Setting the shortest interatomic distance of WC (P-6m2) by pressure

We want the pressure at which WC (P-6m2) has a shortest interatomic distance of 2.209 Å, give or take 0.001 Å. I used PBE in the unnamed code to find it. I can only run it at -1, 0, 1.8, 4.2, 9, 18, 30, 45 and 60 GPa.

The first run, at 9 GPa, gives 2.191 Å. Right now the value is too low. Since pressure usually brings the atoms closer together, I moved to -1 GPa. The value there is 2.209 Å. That is within the tolerance, so the search stops here.